At which strain along [0001] under uniaxial stress does the maximum zone-centre phonon frequency without LO shift of Zn3AlInO6 (R3m) reach 646 cm⁻¹, within 2 cm⁻¹? To answer this, calculations with PBEsol in the unnamed plane-wave code are run at several settings. For this question we are restricted to runs at -1, 0, +1 and +2 %.

The search opens with a run at -1 %, and the result is 685 cm⁻¹. With the first setting at the end of the range giving a value that is too high, there is only one direction left in which to look. The search therefore continues with +1 %, which yields 658 cm⁻¹. If the last two results are joined by a straight line, the target falls at about +1.9 %. The closest setting on offer is +2 %, which gives 645 cm⁻¹. This meets the target of 646 cm⁻¹ within the tolerance, and so the search is finished.